We want to find, among 11 sheets that contain tungsten, a crystal whose density of states near the Fermi level is 0.747 states/eV per atom, allowing 0.010 states/eV per atom. The density of states near the Fermi level is calculated for one candidate after another with PBE in CP2K 2026.2.

The table below gives the mean nearest-neighbour distance of the candidates, as found in earlier calculations.

```
candidate  mean nearest-neighbour distance (Å)
NbW3S8                                    2.42
WTeSe6                                    2.50
PtWSe4                                    2.55
NbWTe3S                                   2.62
VW2SeS5                                   2.40
ZrWSeS3                                   2.48
TiWSe4                                    2.56
TaW2SeS5                                  2.44
ReWSe2S2                                  2.44
NbWTe4                                    2.77
PtWS4                                     2.38
```

In earlier results for sheets that contain tungsten, the mean nearest-neighbour distance and the density of states near the Fermi level mostly rise together: a larger mean nearest-neighbour distance tends to come with a higher density of states near the Fermi level. This informs which candidate we take.

We start with PtWS4, which gives 0.484 states/eV per atom.

That is too low, so we turn to a crystal with a larger mean nearest-neighbour distance: NbWTe3S, whose mean nearest-neighbour distance is 2.62 Å. It gives 0.750 states/eV per atom.

This is the crystal we were looking for, and the search ends here.